## Matching a wanted entropy at 298 K within a set of crystals of space group C2/m that contain sulfur

To find a crystal with an entropy at 298 K of 45 J/(K·mol of atoms), within 1 J/(K·mol of atoms), among 9 crystals of space group C2/m that contain sulfur, we calculate the entropy at 298 K of the candidates one by one, with PET-OMAD-S in UPET 0.3.1.

The table below lists the known mean atomic mass of each candidate.

```
candidate,mean atomic mass (u)
Na3ScIn2S6,45
Na3Sc2InS6,39
YTlTeS,113
NaLi2Y3S6,41
Na3Lu2YS6,58
Na2LiY3S6,43
La4SeSO4,73
CsK2La3S6,68
Na3LuY2S6,51
```

Earlier results for crystals of space group C2/m that contain sulfur show that those with a higher mean atomic mass mostly have a higher entropy at 298 K, and this guides the choice.

The search begins with CsK2La3S6, whose entropy at 298 K turns out to be 39 J/(K·mol of atoms). Since the value is too low, we pick a candidate with a higher mean atomic mass. That is YTlTeS, at 113 u, which yields 45 J/(K·mol of atoms). So this is the crystal in question, and no further candidates need to be checked.